I want to know at what pressure the volume per atom of MgSnTeSe (P-6m2) comes to 33.451 Å³, within 0.080 Å³, and I determine this from LDA calculations run in SIESTA 5.4.2. I can run the calculation at 0, 0.5, 1 and 1.5 GPa and at no other setting.

The first run, at 0 GPa, gives 34.601 Å³.
It is known that pressure lowers the volume per atom. The value I have is too high, so I stepped to 0.5 GPa on the appropriate side and obtained 34.111 Å³.
A linear estimate from the last two points puts the target near 1.17 GPa. I ran the closest setting, 1 GPa, and got 33.657 Å³.
That step went the right way but not far enough, so I moved on to 1.5 GPa. It gives 33.234 Å³.
The search ends without a match. Between the neighbouring settings 1 GPa and 1.5 GPa the result crosses 33.451 Å³, but neither run is within tolerance. I record 1 GPa as the closest, with 33.657 Å³, and estimate by straight-line interpolation that 33.451 Å³ would be reached at about 1.24 GPa.

The complete run log, in order of execution, is as follows.

```json
[
  {"pressure (GPa)": 0, "volume per atom (Å³)": 34.601},
  {"pressure (GPa)": 0.5, "volume per atom (Å³)": 34.111},
  {"pressure (GPa)": 1, "volume per atom (Å³)": 33.657},
  {"pressure (GPa)": 1.5, "volume per atom (Å³)": 33.234}
]
```